# On the biaxial strain in the (001) plane required for a given mean nearest-neighbour distance of ScAg (CsCl type)

The question is at which biaxial strain in the (001) plane the mean nearest-neighbour distance of ScAg (CsCl type) reaches 2.9260 Å, within 0.0005 Å. I approached it with PBEsol calculations in VASP 6.6.1. It should be said that the calculations are restricted to -1, -0.5, 0, +0.5 and +1 %.

At 0 %, the calculation gives 2.9295 Å. At this point the result is too high. It is known that stretching a crystal usually moves its atoms apart, so the search moves to -1 %. This gives 2.9259 Å. With the result inside the tolerance, the search stops at this point. For reference, interpolation between the calculated points puts the exact value of 2.9260 Å at roughly -0.972 %.